**Searching crystals of three elements for a target Debye temperature**

Which of 11 crystals of three elements has a Debye temperature of 776.54 K, within 20.00 K? We calculated the Debye temperature with PET-OMAD-S in UPET 0.3.1, one candidate at a time. We list below the mean nearest-neighbour distance of each candidate. The values come from earlier calculations.

```
candidate          mean nearest-neighbour distance (Å)
Ti2TaAl5 (P4/mmm)                                2.764
Zn3CdS4 (Cm)                                     2.344
ZrSiO4 (Cmmm)                                    1.850
Ba3SrS4 (Pm-3m)                                  3.132
Sc4AlN5 (Immm)                                   2.166
WMoN2 (P-3m1)                                    2.166
La2Be3P4 (P-6m2)                                 2.287
Cs2PtS2 (Immm)                                   2.808
Cd2SeS (P3m1)                                    2.553
TaV5N6 (P-62m)                                   2.036
Ti3V2N5 (R-3m)                                   2.066
```

Earlier results for crystals of three elements show that those with a larger mean nearest-neighbour distance mostly have a lower Debye temperature. We used this to guide the choice.

The first candidate is Cd2SeS. Its Debye temperature is 192.28 K.

To raise the result, we chose ZrSiO4, whose mean nearest-neighbour distance is smaller (1.850 Å). This gives 767.85 K.

Its value matches 776.54 K within the tolerance, so this crystal is the one we looked for.